For SnO2 (rutile), we search for the biaxial strain in the (100) plane that gives a density of 6.859 g/cm³ within 0.006 g/cm³. The calculations use PET-OMAD-S+D3(BJ) in UPET. Calculations are possible at 0, +1, +2 and +3 % and at no intermediate or further settings.

We start at +3 % and obtain 6.817 g/cm³. The value so far is too low. Since stretching a crystal usually lowers its density, the next run moves to +2 %, which gives 6.858 g/cm³. With this value inside the tolerance, no further run is needed.